Among 11 crystals of three elements, we look for one with a band gap of 7.318 eV, within 0.100 eV. We calculate candidates one by one with M06-2X in VASP. All structures here are relaxed beforehand with HSE06. We already know the mean atomic mass of every candidate, as the table shows.

```
candidate           mean atomic mass (u)
SrSnO3 (I4/mcm)                     50.9
AlCuO2 (P6_3/mmc)                   30.6
ZnSnO3 (I4/mcm)                     46.4
AlCuS2 (P6_3/mmc)                   38.7
SrCaO2 (P-3m1)                      39.9
AlCuSe2 (P6_3/mmc)                  62.1
ZnSiAs2 (I-42d)                     60.8
SiGe5N8 (Pm)                        35.9
ZnCN2 (I-42d)                       26.4
MgCN2 (I-42d)                       16.1
ZnSiSb2 (I-42d)                     84.2
```

Earlier results for crystals of three elements show that those with a higher mean atomic mass mostly have a smaller band gap. We use this to guide the choice. The first candidate is ZnSiSb2. It gives 3.065 eV. The result falls short, so we pick AlCuS2, whose mean atomic mass is lower at 38.7 u. We obtain 4.792 eV. That is too low, so we turn to a crystal with a lower mean atomic mass: MgCN2, with 16.1 u. It gives 7.379 eV. So this is the crystal we want. The search takes three runs in total.